### Which of the crystals that contain iron reaches a chosen density of states near the Fermi level

We look among 10 crystals that contain iron for one whose density of states near the Fermi level equals 0.82 states/eV per atom to within 0.02 states/eV per atom. Each candidate in turn receives a PBE calculation in Quantum ESPRESSO 7.5. The table below lists the mean nearest-neighbour distance for every candidate, taken from earlier calculations.

\begin{tabular}{lr}
\hline
candidate & mean nearest-neighbour distance (Å) \\
\hline
MnFePt6 (Fm-3m) & 2.77 \\
FeN (zinc blende) & 1.83 \\
Fe2Ni3Pt3 (P-4m2) & 2.61 \\
MnFePdPt (P4mm) & 2.66 \\
CrFeB8 (C2/m) & 1.78 \\
Fe2Ni3Au3 (P-4m2) & 2.64 \\
FeCoB (Ima2) & 2.13 \\
AlFe3B (Pm-3m) & 2.07 \\
FePt2Ir (Heusler) & 2.69 \\
FePtP (P-62m) & 2.32 \\
\hline
\end{tabular}

Within crystals that contain iron, a crystal with a larger mean nearest-neighbour distance mostly also has a higher density of states near the Fermi level, according to earlier results. The choice of the next candidate rests on this.

The first candidate is FePt2Ir, and its density of states near the Fermi level comes out as 1.22 states/eV per atom. Since the result exceeds the target, the next candidate has a smaller mean nearest-neighbour distance. We take FeCoB (2.13 Å) and find 0.65 states/eV per atom. Drawing a straight line through the two latest results, we expect the target at a mean nearest-neighbour distance of roughly 2.30 Å. FePtP, with 2.32 Å, lies nearest among the rest. It yields 0.83 states/eV per atom. This crystal matches the target 0.82 states/eV per atom and ends the search after three runs.